At which share of N replaced by As does the volume per atom of Ga2InN3 (Cmc2_1) reach 23.02 Å³, within 0.50 Å³? We answer this with PBE+D3 calculations in CP2K 2026.2. For this question, the workflow performs runs at 0, 16.7, 50 and 83.3 % and at no intermediate setting.

The search begins at 0 %, with a result of 13.03 Å³. Because the first run already sits at an extreme setting and its value is too low, the search can only move in one direction. The next run takes 16.7 % and yields 14.79 Å³.

From a linear estimate on the last two points, the target lies at about 95 %. The run at the nearest setting, 83.3 %, gives 22.89 Å³. That is within the tolerance, which ends the search after three runs.

The runs described above appear below in the order in which they were carried out.

```
share replaced (%)  volume per atom (Å³)
0                                  13.03
16.7                               14.79
83.3                               22.89
```